The biaxial strain in the (0001) plane at which the minimum direct gap of LuAlGa2S6 (R3) reaches 1.20 eV, within 0.04 eV, is sought. It is determined by calculations with PBEsol in GPAW. Calculations are available only at the settings 0, +1.5, +3 and +4.5 %.

A first calculation is made at +3 %, with the result 1.09 eV.

This is too low. Since one run does not show which direction to take, a second run is made at +1.5 %, giving 1.28 eV. The search ends without a suitable setting. The neighbouring settings +1.5 % and +3 % give results on either side of the target, 1.20 eV, and both lie outside the tolerance. The nearest result, 1.28 eV, belongs to +1.5 %. Linear interpolation places the target at about +2.1 %.